The candidates are 11 crystals that contain zinc, and the target is an electronic permittivity of 5.9, within 0.1. Calculations with PBE in Quantum ESPRESSO treat them one at a time. Values of the minimum direct gap, known from earlier calculations, are given for each candidate in the table below.

| candidate | structure | minimum direct gap (eV) |
|---|---|---|
| ZnS | wurtzite | 2.08 |
| MgSc4ZnN4F4 | F-43m | 1.92 |
| MgZnO2 | P4/mmm | 2.66 |
| ZnPtF6 | R-3 | 1.96 |
| CdZnS2 | P-4m2 | 1.34 |
| MgZnO2 | C2/m | 2.24 |
| Mg3ZnO4 | Pmmm | 3.30 |
| MgZn3Te4 | Pmm2 | 1.31 |
| MgZnSeS | Pmm2 | 1.97 |
| MgZnF4 | Cmmm | 4.88 |
| Ca2Zn2SeS3 | P3m1 | 1.58 |

Among crystals that contain zinc, a larger minimum direct gap mostly goes with a lower electronic permittivity, according to earlier results. The search uses this trend to pick the next candidate.

The first candidate is MgZn3Te4, with an electronic permittivity of 8.0. The value is too high, which points to a larger minimum direct gap. The next candidate, MgZnO2 (P4/mmm) at 2.66 eV, gives 4.3. Following a straight line through the two latest results, the target lies at a minimum direct gap near 2.08 eV, so ZnS (2.08 eV), the nearest remaining candidate, is tried and gives 5.9. This crystal meets the target of 5.9, so the search ends after three runs.